At which biaxial strain in the (0001) plane does the phonon-limited resistivity at 300 K of Re (hcp) come to 15.92 μΩ cm, within 0.60 μΩ cm? This is determined from PBEsol calculations carried out in the unnamed code. The set of settings at which runs are possible is limited to -2.4, -1.2, 0, +1.2 and +2.4 %.

The first run, at 0 %, gives 12.50 μΩ cm. The first result lies below the target, but the direction in which to proceed cannot be inferred from one run. At +1.2 %, the value is 16.27 μΩ cm. This value meets the target of 15.92 μΩ cm within the tolerance, and no further run is needed. From interpolation between the calculated points, a value of exactly 15.92 μΩ cm corresponds to about +1.09 %.